The aim is to find the share of P replaced by Sb at which AlP (zinc blende) has a mean nearest-neighbour distance of 2.5144 Å, within 0.0200 Å. Each run is a PET-MAD-S 1.6+D3(BJ) calculation in UPET. A run can be set up at 0, 25, 50, 75 and 100 %, but not at any other setting.

A first run at 0 % gives 2.3600 Å.

The result of the first run, taken at an end of the available settings, is too low. This leaves the settings on one side only. With 50 %, the calculation gives 2.4678 Å.

A straight line through the last two runs reaches the target at about 72 %. The nearest available setting is 75 %, which gives 2.5130 Å.

This is within the tolerance. The search is complete.

All runs are collected here in the order they were carried out.

```
share replaced (%)  mean nearest-neighbour distance (Å)
0                                                2.3600
50                                               2.4678
75                                               2.5130
```